The search is among 13 crystals that contain yttrium. The target is a formation energy of -2.55 eV/atom, within 0.10 eV/atom. Calculations are made singly, with r2SCAN in the unnamed code. Known values of mean atomic mass are given for all candidates in the following table.

| candidate | structure | mean atomic mass (u) |
|---|---|---|
| Y2AlRe2Sb | Amm2 | 116 |
| YAlN2 | P4/mmm | 36 |
| Li2YInO4 | I-4m2 | 35 |
| YSc2AlN4 | I4/mmm | 33 |
| YSc3InN5 | Imm2 | 41 |
| NaYO2 | R-3m | 36 |
| Y2ScAl2In3N8 | Cmm2 | 46 |
| YBi | rock salt | 149 |
| YScSi2O7 | C2/c | 27 |
| Y6O | P-31m | 78 |
| YSc5N6 | C2/m | 33 |
| Y4S3O3 | Pnc2 | 50 |
| YTaO4 | Pmn2_1 | 56 |

The choice is guided by earlier results for crystals that contain yttrium. In these, a higher mean atomic mass mostly went with a higher formation energy.

1. A first calculation is made for YAlN2. It gives -1.19 eV/atom.
2. The value is too high. The next candidate, YScSi2O7, has a lower mean atomic mass (27 u). For it, -3.46 eV/atom is obtained.
3. The value is too low. The next candidate, Li2YInO4, has a higher mean atomic mass (35 u). For it, -2.53 eV/atom is obtained.

This is the crystal that was looked for, and the search ends.